# Finding the strain along [111] under uniaxial stress at which CaO (rock salt) attains a target basal-plane lattice thermal conductivity at 300 K

At what strain along [111] under uniaxial stress does the basal-plane lattice thermal conductivity at 300 K of CaO (rock salt) come to 29.06 W/(m K), within 0.20 W/(m K)? Calculations with PET-MAD-S 1.6+D3(BJ) in UPET 0.3.1 provide the answer. I could run the calculations only at the following settings: -1.6, -0.8, +0.8 and +1.6 %.

The starting point was +1.6 %, where the value came out as 27.07 W/(m K). At the extreme setting used first, the result came out too low. This left settings on one side only, and the following run, at +0.8 %, gave 29.15 W/(m K). This meets the target: at +0.8 %, the value is 29.15 W/(m K). The search took two runs. An interpolation between the runs places the exact value of 29.06 W/(m K) at about +0.835 %.